Which strain along [100] under uniaxial stress gives SiGeO4 (Cmmm) a transverse strain of 0.53 %? A deviation of up to 0.05 % is accepted. The transverse strain is calculated with rigid-ion Morse in LAMMPS. Calculations can be done for -2, -1, +1 and +2 % and for no other setting.

The first run, at +2 %, gives -0.49 %. Current value: too low. Because a crystal that is stretched in one direction usually shrinks across it, we move to +1 %. Result: -0.25 %. A straight line through the last two runs reaches the target near -2.3 %. The nearest available setting is -2 %, which gives 0.55 %. Close enough to the target of 0.53 %. The search ends after three runs.